This section searches for the pressure at which AlGaO3 (R32) has a minimum direct gap of 4.102 eV, within 0.020 eV. The runs use PBE in VASP. Results are available for 0, 2.5, 5 and 7.5 GPa, and nowhere in between.

A first calculation at 2.5 GPa yields 3.992 eV.

At this point the value is too low. To find out which way to go, a run at 7.5 GPa is added, and it gives 4.234 eV.

A linear estimate from the previous two runs gives about 4.8 GPa. Next comes 5 GPa, the nearest available setting, with 4.115 eV.

That result is close enough to 4.102 eV, and the search stops after three runs.